## Control of volume per atom in Hf5NbC3N3 (P3m1) by biaxial strain in the (0001) plane

This study identifies, by calculation, the biaxial strain in the (0001) plane required for the volume per atom of Hf5NbC3N3 (P3m1) to equal 11.935 Å³ within 0.010 Å³. All runs use PBE as implemented in VASP. Runs are available exclusively at -0.5, 0, +0.5 and +1 %, and no intermediate settings were examined.

The search begins at +0.5 %, where the value is 12.013 Å³. The present value is too high. Because stretching a crystal usually gives it more volume, the appropriate next setting is 0 %, and this yields 11.934 Å³.

Agreement with 11.935 Å³ is thus achieved within the tolerance, concluding the search after two runs. Interpolating between the calculated points, the target of 11.935 Å³ itself would be attained at about +0.006 %.